Which of the crystals of three elements has the wanted elastic constant C11

Which of 10 crystals of three elements has an elastic constant C11 of 115.1 GPa, within 10.0 GPa? The elastic constant C11 is calculated for one candidate at a time, with LDA in ABINIT.

Each candidate has a known formation energy. These values come from earlier calculations and are listed below.

```
candidate	structure	formation energy (eV/atom)
LiBeSb	P4/nmm	-0.24
In4SbP3	P-43m	-0.14
Al2SbAs	P-4m2	-0.28
ZrCoAs	half-Heusler	-1.00
NaLi2As	Heusler	-0.65
In3As2P	I-4m2	-0.20
ScAl2N3	I-4m2	-1.74
LiCdBi	half-Heusler	-0.28
LiAgS	half-Heusler	-0.75
ZrCoP	half-Heusler	-1.12
```

For crystals of three elements, earlier results help. When the formation energy is higher, the elastic constant C11 is mostly lower. The choice follows this trend.

For In4SbP3, the first candidate, the calculation gives 88.9 GPa.

Too low. We move to a lower formation energy and pick LiBeSb (-0.24 eV/atom). The result is 130.1 GPa.

The linear estimate is a formation energy of about -0.20 eV/atom. Nearest among the rest is In3As2P, with -0.20 eV/atom. Its result is 109.3 GPa.

The result matches 115.1 GPa within the tolerance. The search among the crystals stops here.